The task is to find, among 9 crystals that contain phosphorus, a crystal whose band gap is 1.9 eV within 0.1 eV. Each candidate is calculated in turn with LDA, using GPAW. The structures used here come from an earlier relaxation with PBEsol. Each candidate comes with its mean atomic mass, which is already known:

```
candidate  structure  mean atomic mass (u)
CsCdP3O6          R3                    39
Li4PC2N3        Amm2                    12
Y2PCl3        P4/mmm                    53
Ga3As2P        I-4m2                    65
BaRu2P2       I4/mmm                    80
SnPI              Cm                    92
Al2InBP4        Pmm2                    38
Ga3AsP2       Cmc2_1                    58
FePCl         Pmn2_1                    41
```

Earlier results hold a useful trend for crystals that contain phosphorus. Their band gaps mostly fall as their mean atomic masses rise, so a higher mean atomic mass points to a smaller band gap, and this guides the choice.

Starting with BaRu2P2, the band gap comes out as 0.0 eV.

The value falls short of the target. A crystal with a lower mean atomic mass is next, Al2InBP4 with 38 u, and it gives 0.5 eV.

The result is too low. With a lower mean atomic mass of 12 u, Li4PC2N3 is next and gives 1.9 eV.

This is the crystal sought. It was found after three runs.